Tuning the share of Ga replaced by Al to reach a chosen mean nearest-neighbour distance for LiGaO2 (P4/mmm)

For LiGaO2 (P4/mmm), the question was which share of Ga replaced by Al would bring the mean nearest-neighbour distance to 1.8818 Å, within 0.0030 Å. Runs with MACE-MPA-0 in MACE 0.3.16 were made to settle it. The available settings were 0, 33.3, 66.7 and 100 %, and no calculations were made between or beyond them.

The search started with a run at 100 %, which gave 1.8727 Å. With the first run at the end of the available range and its result too low, every remaining candidate lay on one side. We took 33.3 % next and obtained 1.9109 Å.

The target lay between the results at 33.3 % and 100 %, so the next run was made at 66.7 %, between the two. It gave 1.8879 Å. Between 66.7 % and 100 % there were no further settings to try. The target, 1.8818 Å, lay between their results, and both missed it by more than the tolerance. The closest result was 1.8879 Å, from 66.7 %. A linear interpolation reached the target at about 80 %.

Each of the runs above appears in the table below, listed in the order of calculation.

\begin{tabular}{lr}
\hline
share replaced (\%) & mean nearest-neighbour distance (Å) \\
\hline
100 & 1.8727 \\
33.3 & 1.9109 \\
66.7 & 1.8879 \\
\hline
\end{tabular}